### Pressure and the change in volume per atom of Ti2SnPbO6 (P4/mmm)

The aim of this series of runs is to find the pressure at which the change in volume per atom of Ti2SnPbO6 (P4/mmm) reaches −2.257 %, within 0.100 %. Each run is an r2SCAN calculation in the unnamed code. The settings available for runs are 1.5, 3, 4.5 and 6 GPa, and each run uses exactly one of them.

The search begins at 6 GPa, where the result is −2.882 %. The search began at one end of the settings, where the result turned out too low. Only one direction was left open after that, and the following run, at 4.5 GPa, gave −2.202 %.

The target is reached at 4.5 GPa, with −2.202 %. This took two runs in all. By interpolation between the calculated points, the value would be exactly −2.257 % at about 4.62 GPa.